Which of 10 indium-doped crystals that contain selenium had a change in volume per atom of 0.8 %, within 0.1 %? To find out, we calculated the change in volume per atom of one candidate at a time, using PET-OMat-S in UPET.

Earlier calculations had given us the distance to the site's neighbours for each candidate. The table below lists them.

```
candidate   crystal structure                      defect  mean distance to neighbours (Å)
Ge4SeS3                    Cm  In-doped, cell of 32 atoms                           2.8896
Cd2TeSe                 P-4m2  In-doped, cell of 32 atoms                           2.7697
Mg3Pb3SeS5               P3m1  In-doped, cell of 48 atoms                           2.9192
SnPb5Se6                 P2/m  In-doped, cell of 24 atoms                           3.0069
Mg2CdSnSe4             P4/mmm  In-doped, cell of 32 atoms                           2.8654
CdPb3Se4                 R-3m  In-doped, cell of 32 atoms                           2.9823
PbSe                rock salt  In-doped, cell of 32 atoms                           3.0321
K2CdSiSe4                 I-4  In-doped, cell of 32 atoms                           2.6850
Sn3PbSe4                Pm-3m  In-doped, cell of 32 atoms                           3.0676
CdSe              zinc blende  In-doped, cell of 32 atoms                           2.6645
```

Our choice was guided by earlier results for indium-doped crystals that contain selenium. In those, a larger distance to the site's neighbours had mostly come with a smaller change in volume per atom.

Our first calculation was for In-doped Mg2CdSnSe4, which gave 0.6 %. We were below the target. Following the rule of thumb, we tried In-doped K2CdSiSe4, whose distance to the site's neighbours of 2.6850 Å is smaller. The result was 0.8 %. This was the crystal we had been looking for, so the search stopped here.